The task is to find the pressure at which Si2CO6 (C222) has a band gap of 6.31 eV, to within 0.01 eV. I use AM05 in SIESTA for the runs. The crystal structures used here had been relaxed beforehand with PBEsol. In this workflow I am limited to the settings 0, 2.5, 5 and 7.5 GPa.

The first run, at 0 GPa, gives 6.08 eV. Run one was made at the extreme setting and fell short of the target. With the remaining settings all on one side, 5 GPa came next. Its result was 6.25 eV. The straight line through the last two results crosses the target at about 6.8 GPa. At the nearest setting, 7.5 GPa, I get 6.31 eV. The search is complete after three runs, as the result falls within the tolerance.